We look for a crystal with a band gap of 8.350 eV within 0.100 eV among 10 crystals of space group Fm-3m that contain chlorine. Each candidate gets its own PBE0 calculation in VASP. A relaxation with PBEsol provides the crystal structures used here.

The table below lists the known mean atomic mass of each candidate.

```
candidate   mean atomic mass (u)
Cs2AlAgCl6                    61
Cs2TiCl6                      58
Cs2AgBiCl6                    80
K2TiCl6                       38
Cs2ScAgCl6                    63
Cs2PtCl6                      75
Cs2InAgCl6                    70
Li6MgCl8                      23
Li6CdCl8                      29
K2SnCl6                       46
```

Earlier results on crystals of space group Fm-3m that contain chlorine guide the search. In that group, crystals whose mean atomic mass is higher mostly have a smaller band gap.

The first candidate is Cs2TiCl6, and its band gap comes out as 4.389 eV. Since the value is too low, we choose Li6MgCl8, with a lower mean atomic mass of 23 u, and obtain 8.307 eV. That matches the target 8.350 eV within the tolerance, and the search stops at this crystal after two runs.